Selecting from crystals of space group P1 that contain sulfur by their density

Among 10 crystals of space group P1 that contain sulfur, which one reaches a density of 5.440 g/cm³ within 0.100 g/cm³? The density is calculated for a single candidate at a time, using PBE in VASP. The table below lists the known mean atomic mass of each candidate.

| candidate | mean atomic mass (u) |
|---|---|
| Sn3Se2S | 91.0 |
| TiSnS4 | 49.1 |
| S | 32.1 |
| PtSeS4 | 67.0 |
| ZnSeS | 58.8 |
| ZrS | 61.6 |
| Mg3CdS4 | 39.2 |
| Ta2SN4 | 64.3 |
| Na4AgS3 | 37.0 |
| Zn2Be3Cd2Hg3S10 | 65.2 |

Among crystals of space group P1 that contain sulfur, a higher mean atomic mass has mostly gone together with a higher density in earlier results. This helps us decide which candidate to try.

1. For the first candidate, Zn2Be3Cd2Hg3S10, the calculation gives 5.120 g/cm³.
2. To bring the result up, we choose PtSeS4, whose mean atomic mass is higher at 67.0 u. The calculation gives 4.491 g/cm³.
3. The rule of thumb fails for PtSeS4, whose result lies further from the target. So the mean atomic mass is not all that counts. We continue. To bring the result up, we choose Sn3Se2S, whose mean atomic mass is higher at 91.0 u. The calculation gives 5.408 g/cm³.

This crystal meets the target of 5.440 g/cm³ within the tolerance, which ends the search after three runs.